## Search over biaxial strain in the (0001) plane for a target mean nearest-neighbour distance of HfW3Mo2N6 (P-3m1)

The aim is a mean nearest-neighbour distance of 2.1776 Å for HfW3Mo2N6 (P-3m1), within 0.0010 Å, and the biaxial strain in the (0001) plane needed for it is determined by calculation (MACE-MPA-0, MACE). Calculations can be carried out only at the following settings: -2, -1, 0, +1 and +2 %.

A first run was made at 0 %, giving 2.1928 Å.

Because stretching a crystal usually moves its atoms apart, a value that is too high indicates on which side the next setting should lie. The run is therefore made with -1 %. It gives 2.1858 Å.

Drawing a straight line through the last two results gives about -2.2 % for the target. At -2 %, the nearest setting available, 2.1783 Å was found.

The value is accepted, since it falls within the tolerance of the target. The search ends after three runs.